**Finding a given change in volume per atom within gallium-doped crystals**

The aim is to find, among 13 gallium-doped crystals, one with a change in volume per atom of 1.1 %, within 0.1 %. Candidates are calculated one by one with PBEsol in VASP 6.6.1. The distance to the site's neighbours of every candidate is known from earlier calculations:

| candidate | crystal structure | defect | mean distance to neighbours (Å) |
|---|---|---|---|
| CrO2 | P4_2/mnm | Ga-doped, cell of 24 atoms | 1.955 |
| MnCO3 | R-3c | Ga-doped, cell of 40 atoms | 2.217 |
| PtIr7 | Cmmm | Ga-doped, cell of 32 atoms | 2.708 |
| Sc3AlInN5 | Cm | Ga-doped, cell of 30 atoms | 2.200 |
| SrZn13 | Fm-3c | Ga-doped, cell of 28 atoms | 2.625 |
| HgSiN2 | R3m | Ga-doped, cell of 28 atoms | 1.835 |
| Si5Ge2SnC4 | P3m1 | Ga-doped, cell of 36 atoms | 2.128 |
| ScTaGe2Te2 | P4mm | Ga-doped, cell of 24 atoms | 2.750 |
| Ru | hcp | Ga-doped, cell of 36 atoms | 2.694 |
| Zn3CdTe2Se2 | Pm | Ga-doped, cell of 32 atoms | 2.661 |
| Sr2MnO4 | I4/mmm | Ga-doped, cell of 28 atoms | 1.965 |
| GeSn | R-3m | Ga-doped, cell of 28 atoms | 2.522 |
| Sr2SiCN4 | C2/m | Ga-doped, cell of 32 atoms | 1.729 |

For gallium-doped crystals, earlier results show distance to the site's neighbours and change in volume per atom mostly moving in opposite directions. A larger distance to the site's neighbours therefore points to a smaller change in volume per atom.

For Ga-doped GeSn, the first candidate, the change in volume per atom comes out as -1.7 %.

A smaller distance to the site's neighbours should raise the result, so Ga-doped Sr2SiCN4 (1.729 Å) follows and gives 1.4 %.

By a linear estimate from the last two results, the target lies near a distance to the site's neighbours of 1.806 Å. The closest candidate left is Ga-doped HgSiN2 (1.835 Å), which yields 1.0 %.

After three runs, Ga-doped HgSiN2 gives 1.0 %, meeting the target.